At what pressure is the lattice parameter a of Ni2Ge (P6_3/mmc) equal to 3.9473 Å, within 0.0020 Å? We answer with r2SCAN runs in GPAW 26.7.0. We may compute the crystal at 0, 1.5, 3, 4.5 and 6 GPa and at no other setting.

At 0 GPa, the first run gives 3.9797 Å. The value is too high. We know that pressure usually shortens the lattice parameters, so 1.5 GPa is the setting to try, and it yields 3.9714 Å. A straight line through the last two runs reaches the target at about 5.9 GPa. The nearest available setting is 6 GPa, which gives 3.9478 Å. The result meets the target 3.9473 Å within the tolerance, so no further run is needed.